Among 9 films with (110) faces that contain phosphorus, we look for one whose electron affinity equals 4.73 eV within 0.03 eV. CP2K calculates the electron affinity at the LDA level for one candidate at a time. We relax all structures with PBEsol before these calculations. The table below lists the band gap of each candidate from earlier calculations.

| candidate | crystal structure | film | band gap (eV) |
|---|---|---|---|
| ScP(110) | rock salt | 3.7 Å | 0.65 |
| GaP(110) | zinc blende | 9.6 Å | 0.85 |
| Si4PN3O2(110) | – | 9 Å, P at the surface | 1.83 |
| Al7As5P2(110) | – | 14 Å, P at the surface | 0.80 |
| MgSiP2(110) | I-42d | 8.1 Å | 1.07 |
| AlGaInSb2P(110) | C222_1 | 11.5 Å | 0.70 |
| GaB3P4C8(110) | – | 11 Å, Ga at the surface | 0.22 |
| AgAsPI(110) | Pmm2 | 5.5 Å | 0.28 |
| BPC2(110) | – | 11 Å, B at the surface | 0.40 |

Among films with (110) faces that contain phosphorus, those with a larger band gap mostly have a smaller electron affinity, according to earlier results. We use this to choose the next candidate. The first calculation, for MgSiP2(110), returns an electron affinity of 4.53 eV. The value undershoots, so we select Al7As5P2(110), whose band gap of 0.80 eV is smaller. This gives 4.74 eV. The result lies within the tolerance, so this is the crystal we look for, found after two runs.